# Selecting among crystals that contain boron by effective electron mass

Which of 11 crystals that contain boron reaches an effective electron mass of 0.9 mₑ, within 0.1 mₑ? Candidates are calculated one after another with r2SCAN in GPAW 26.7.0. Earlier calculations provide the following minimum direct gaps for the candidates.

```
candidate,minimum direct gap (eV)
Ba2CaB2O6 (R-3m),4.98
Ta2NbTl3B2O12 (Amm2),2.56
AlBAs2 (I2_12_12_1),1.22
BAs (wurtzite),2.45
Ba2MgB2O6 (R-3m),5.62
InB2PN2 (P3m1),0.54
InBN2 (R3m),1.17
ScB3N4 (Cm),1.26
AlBN2 (Pmc2_1),5.24
BPO4 (I-4),8.48
Y2In3BN6 (Cm),1.09
```

The choice is guided by earlier results for crystals that contain boron: where the minimum direct gap is larger, the effective electron mass is mostly larger as well. First run: InB2PN2, giving 0.2 mₑ. Ba2MgB2O6 follows, chosen for its larger minimum direct gap of 5.62 eV. Result: 0.8 mₑ. That meets the target within the tolerance. This crystal is the one sought, and the search ends here.